# Required biaxial strain in the (001) plane for a target band gap in Ga6As5P (Cm)

We need the biaxial strain in the (001) plane that brings the band gap of Ga6As5P (Cm) to 1.31 eV, within 0.01 eV. Runs are made with HSE06@PBE in GPAW. Structures were not relaxed in these runs. They had been relaxed earlier with PBE. Results can be obtained only for -2.25, -1.5, -0.75 and 0 %.

The first run is at -0.75 %. It gives 1.20 eV. That is too low. One run does not show which way to go, so a second run is made at 0 %. It gives 1.13 eV. The last two points, joined by a straight line, hit the target near -1.93 %. Next run: -2.25 %. Result: 1.31 eV. This is within the tolerance. The search ends after three runs.

The runs above are summarized in the table below, oldest first.

| strain (%) | band gap (eV) |
|---|---|
| -0.75 | 1.20 |
| 0 | 1.13 |
| -2.25 | 1.31 |